**Which of the crystals with the rock-salt structure has the desired lattice parameter a?**

Calculations with r2SCAN+rVV10 in VASP are used to identify which of 11 crystals with the rock-salt structure reaches a lattice parameter a of 5.531 Å, within 0.060 Å, by taking the candidates one at a time. We already have the mean atomic mass for all candidates, and it is listed below.

```
candidate	mean atomic mass (u)
NaF	21
KF	29
NaCl	29
CdSe	96
BaTe	132
CdS	72
MgO	20
LiF	13
SnAs	97
TaN	97
BaO	77
```

Among crystals with the rock-salt structure, a higher mean atomic mass has mostly gone together with a larger lattice parameter a in earlier results, and the search uses this to decide which candidate to try.

Taking LiF first, we obtain 3.966 Å.

Since the value lies below the target, we turn to a crystal with a higher mean atomic mass, namely BaO with 77 u, and obtain 5.561 Å.

This crystal is therefore the one the search was looking for.